The biaxial strain in the (001) plane that gives CsY2AsC (P4mm) a chosen volume per atom

At what biaxial strain in the (001) plane does CsY2AsC (P4mm) have a volume per atom of 34.811 Å³, within 0.050 Å³? PBE runs in GPAW are used to find out. Runs are possible only at -1, -0.5, 0, +0.5 and +1 %.

The first run, at +0.5 %, gives 35.319 Å³.

Current value: too high. It is known that stretching a crystal usually gives it more volume. Accordingly, 0 % comes next and gives 35.074 Å³.

Drawing a straight line through the last two results puts the target at about -0.54 %. The run at -0.5 %, the nearest setting, gives 34.830 Å³.

Here the search ends, since the result is within the tolerance.